# Locating a crystal with a specified density among crystals that contain molybdenum

This workflow searches 12 crystals that contain molybdenum for a density of 4.378 g/cm³, accepting results within 0.300 g/cm³. Each candidate is calculated in turn with PET-OMAD-S in UPET.

For all candidates, the mean atomic mass is available in advance:

```
candidate,structure,mean atomic mass (u)
MoSi2,I4/mmm,50.71
Sr2MoO4,I4/mmm,47.88
TaWMoP3,P3m1,92.28
ZnAlRe2Mo2,Cm,109.45
Ti2Mo2CN,Imm2,52.28
NaMo3O9,P6/mmm,34.99
TaWMo3As5,P3m1,102.72
BaSr2TiMoO8,R3m,44.95
VMoC2,R-3m,42.73
Ca2WMoO8,I-4,40.66
TaMo3,P4/mmm,117.20
W2MoSi6,Immm,70.24
```

The search draws on a trend seen in earlier results for crystals that contain molybdenum, where a higher mean atomic mass mostly comes with a higher density. The calculation for TaWMo3As5, the first candidate, yields a density of 10.650 g/cm³. Since the value is too high, Ca2WMoO8 is tried next because of its lower mean atomic mass of 40.66 u. Its result is 5.282 g/cm³. As the value exceeds the target, a crystal with a lower mean atomic mass is chosen next. This is NaMo3O9, at 34.99 u, and the result is 4.218 g/cm³. This crystal meets the target of 4.378 g/cm³, which concludes the search after three runs.